## Crystals that contain titanium: selection by minimum direct gap

The aim is to find which of 11 crystals that contain titanium has a minimum direct gap of 1.545 eV, within 0.070 eV. The minimum direct gap is calculated with mBJ in VASP, one candidate at a time. Before these calculations, the structures had been relaxed with LDA. The following table gives the known mean atomic mass of every candidate.

```
candidate         structure  mean atomic mass (u)
SrTiO3     cubic perovskite                    37
TiSnPb2O6              P4mm                    68
SrTi2SnO6             Fm-3m                    40
TiSnPb2O6              I4/m                    68
Zr2TiGeO8              Pmm2                    36
TiSi2O6                C222                    22
TiSnPb2O6            P4/mmm                    68
BaTiO3     cubic perovskite                    47
TiHg2Se4                I-4                   109
PbTiO3     cubic perovskite                    61
Ba2ZrTiO6             Fm-3m                    51
```

In earlier results for crystals that contain titanium, those with a higher mean atomic mass mostly had a smaller minimum direct gap. The search relies on this trend when choosing candidates.

The first calculation is made for SrTi2SnO6 and yields 1.854 eV. Because the last result is too high, the search moves to a crystal with a higher mean atomic mass, namely BaTiO3 (47 u). The result is 2.878 eV. Contrary to the rule of thumb, BaTiO3 gives a value further from the target. This shows that the mean atomic mass does not decide the outcome alone, and the search goes on. Since the result is above the target, a crystal with a higher mean atomic mass is chosen next. This is TiSnPb2O6 (P4mm), whose mean atomic mass is 68 u, and its result is 2.682 eV. The value exceeds the target. The next choice is TiHg2Se4, which has a higher mean atomic mass of 109 u, and the calculation gives 1.571 eV. This crystal meets the target of 1.545 eV within the tolerance, and the search ends after four runs.